Using VASP with r2SCAN+D4, we determined which biaxial strain in the (0001) plane brings the minimum direct gap of GaInS2 (R3m) to 1.39 eV, allowing a deviation of 0.04 eV. All calculations used structures that had been relaxed beforehand with PBE+D3(BJ). Runs are available at -2, -1, 0, +1 and +2 % and at no other settings.

The first run, at +1 %, gives 1.17 eV. This is too low, and since a single run does not indicate which direction to take, a second run was performed at -1 %. It gives 1.60 eV. From the last two runs, a linear estimate puts the target at approximately 0.0 %. At 0 %, the closest available setting, the value is 1.38 eV. This lies within the tolerance, and the search ends here.